### Finding the thickness of a film with (100) faces that gives Si3GeC2 (I-4m2) a wanted density of states near the Fermi level

The aim is to find the thickness of a film with (100) faces at which Si3GeC2 (I-4m2) has a density of states near the Fermi level of 0.195 states/eV per atom, to within 0.006 states/eV per atom. Runs are made with revPBE+D3(BJ) in CP2K. The crystal structures were relaxed beforehand with PBEsol, a different method from the one used for these values. The available settings are 4.9, 6.5, 8.2 and 9.8 Å. Runs at other values are not possible.

We start at 4.9 Å and obtain 0.305 states/eV per atom.

First run: extreme setting, value too high. Only the settings on one side remain, so 6.5 Å comes next. Result: 0.195 states/eV per atom. With this, the target 0.195 states/eV per atom is met within the tolerance. The search is complete.